# Which biaxial strain in the (0001) plane sets the minimum direct gap of Ga3As2P (P3m1) to a given value

Calculations with PBE in the unnamed plane-wave code were used to find the biaxial strain in the (0001) plane at which the minimum direct gap of Ga3As2P (P3m1) is 0.357 eV, within 0.008 eV. There are no runs outside 0, +0.5, +1 and +1.5 %, so intermediate settings cannot be checked.

A first run at 0 % yields 0.526 eV. Result of the first run is too high, and it was taken at the outermost setting. The search therefore continues on the only side left, with +1 %, giving 0.440 eV. The change was in the right direction but too small. A run at +1.5 % gives 0.361 eV. The target was 0.357 eV, and this result is within the tolerance, which ends the search.